Which strain along [0001] under uniaxial stress brings the mean nearest-neighbour distance of Sc2Fe17C3 (R-3m) to 2.011 Å, within 0.002 Å? Calculations with SevenNet-l3i5, done in SevenNet 0.13.0, settle this. Calculations can be done at -1.2, 0, +1.2 and +2.4 % and at no other setting.

First run at 0 %. Result: 2.033 Å. The value is too high. We know that stretching a crystal usually moves its atoms apart. So we move to −1.2 %. The result is 2.012 Å. This is within the tolerance. The search ends.